**Finding the biaxial strain in the (001) plane that gives YPtSb (half-Heusler) a chosen minimum optical phonon frequency**

The question is which biaxial strain in the (001) plane brings the minimum optical phonon frequency of YPtSb (half-Heusler) to 132.2 cm⁻¹ within 0.8 cm⁻¹. It is answered by runs with PBE in CP2K 2026.2. Results can be obtained at -2, -1, 0, +1 and +2 % only.

The search begins at 0 %, which gives 126.3 cm⁻¹. The value is below the target. With one point the direction is unknown. A second run at -1 % gives 129.6 cm⁻¹. By a straight line through the last two results, the target lies at about -1.8 %. The nearest setting available is -2 %. There the result is 131.6 cm⁻¹. This is within the tolerance. The search ends.